Among 10 films with (110) faces that contain bismuth, the aim was a surface energy of 0.34 J/m² to within 0.03 J/m². Each candidate was calculated in turn with PBEsol in VASP 6.6.1.

Each candidate's mean nearest-neighbour distance, taken from earlier calculations, is given in the table.

```
candidate     crystal structure    film  mean nearest-neighbour distance (Å)
LaNiBi(110)        half-Heusler   9.4 Å                               2.6454
LiPd2Bi(110)             P4/mmm   7.2 Å                               2.7111
BiVO4(110)             I4_1/amd   5.2 Å                               1.7979
NaBi(110)                P4/mmm  14.4 Å                               3.2653
GaBi(110)           zinc blende  13.4 Å                               2.7328
DyPtBi(110)        half-Heusler   4.7 Å                               2.7088
Na3Bi(110)                Fm-3m  13.4 Å                               3.1985
CaBi2(110)                 Cmcm   9.1 Å                               3.1502
GeBiTe2(110)               P2/m   9.2 Å                               2.8883
PbBi(110)                P4/mmm   4.9 Å                               3.1925
```

For films with (110) faces that contain bismuth, a larger mean nearest-neighbour distance had mostly come with a lower surface energy in earlier results, so the search followed that trend.

We started with BiVO4(110), which gave 0.46 J/m². The result was above the target, so LaNiBi(110) came next, at a larger mean nearest-neighbour distance of 2.6454 Å. It gave 1.02 J/m². LaNiBi(110) did not follow the rule of thumb, and its result moved away from the target. The mean nearest-neighbour distance was clearly not all that mattered, and we kept going. To bring the value down, we picked NaBi(110), with a larger mean nearest-neighbour distance of 3.2653 Å, and obtained 0.35 J/m². That matched the target of 0.34 J/m², so the search stopped after three runs.